The task is to find, among 8 crystals of space group Cmcm that contain sulfur, a crystal whose minimum direct gap is 1.1 eV to within 0.2 eV. The minimum direct gap is computed with LDA in GPAW, one crystal after another. Each crystal structure was first relaxed with r2SCAN, and the calculations started from these geometries. Below is the mean atomic mass of each candidate, known before the search starts.

```
candidate  mean atomic mass (u)
CaSO4                     22.69
BaZnSO                    62.69
BaMgSO                    52.42
MgSO4                     20.06
BaCaSO                    56.37
Ag2S                      82.60
BaCdSO                    74.45
BiPS4                     61.37
```

For crystals of space group Cmcm that contain sulfur, earlier results suggest a simple rule: a higher mean atomic mass usually means a smaller minimum direct gap. We let this rule steer the search. The first candidate is BaZnSO, and its minimum direct gap comes out as 2.2 eV. The value exceeds the target. Next is BaCdSO, with a higher mean atomic mass, namely 74.45 u. The calculation gives 1.4 eV. From the last two results, a linear estimate gives a mean atomic mass of about 78.86 u. Among the crystals not yet calculated, Ag2S is closest with 82.60 u. Its result is 1.0 eV. This is within the tolerance: Ag2S, with 1.0 eV, is the crystal we were looking for.